## A target band gap among crystals that contain selenium

Which of 10 crystals that contain selenium reaches a band gap of 1.05 eV, within 0.09 eV? evGW0@r2SCAN calculations in VASP 6.6.1 test one candidate at a time. The geometries used here were relaxed with r2SCAN beforehand. Each candidate's mean atomic mass is known beforehand and listed below.

```
candidate          mean atomic mass (u)
Zn5Te4Se (Cm)                      91.6
Ag3AsSe4 (Pmn2_1)                  89.3
PtSnSe4 (Imma)                    104.9
LiInSe2 (I-42d)                    69.9
Cu2HgSiSeS3 (Cm)                   66.4
AlAuSe2 (I-42d)                    95.5
BeCd3Se4 (P-43m)                   82.8
MgZn2SeS2 (P3m1)                   49.7
MgSe (rock salt)                   51.6
Mg4Te3Se (Pm-3m)                   69.9
```

Since a higher mean atomic mass has mostly meant a smaller band gap for crystals that contain selenium in earlier results, the next candidate is picked by its mean atomic mass.

The first candidate, Zn5Te4Se, gives 2.45 eV. To come down, the next choice is PtSnSe4, whose mean atomic mass of 104.9 u is higher. It gives 1.09 eV. This crystal fits the target, so the search stops here.